### Finding the biaxial strain in the (001) plane that gives AlGa3P4 (Amm2) the wanted mean nearest-neighbour distance

Here we search for the biaxial strain in the (001) plane that gives AlGa3P4 (Amm2) a mean nearest-neighbour distance of 2.373 Å, within 0.002 Å. Each run is a calculation with PW91 in GPAW. Only the settings -2, -1, 0, +1 and +2 % can be used for the runs, so we have to pick from this list.

Our first run is at 0 %. It gives 2.389 Å.

The current result is too high. We can use what we know, namely that stretching a crystal usually moves its atoms apart, to pick -2 % as the next setting. It gives 2.373 Å. That is close enough to the target of 2.373 Å, so the search stops here after two runs.